At which pressure does the band gap of HfPbSO2 (P4/mmm) reach 1.40 eV, within 0.01 eV? PBE calculations in CP2K answer this. The entries for this crystal cover 0, 3, 6, 9 and 12 GPa and no other settings.

The search begins at 0 GPa with a result of 1.43 eV. A value above the target at the end of the range leaves only one direction open. The run with 6 GPa comes next and gives 1.34 eV. A straight line through the last two runs reaches the target at about 2.0 GPa. The nearest available setting, 3 GPa, gives 1.40 eV. This is within the tolerance of the target, and the search ends after three runs.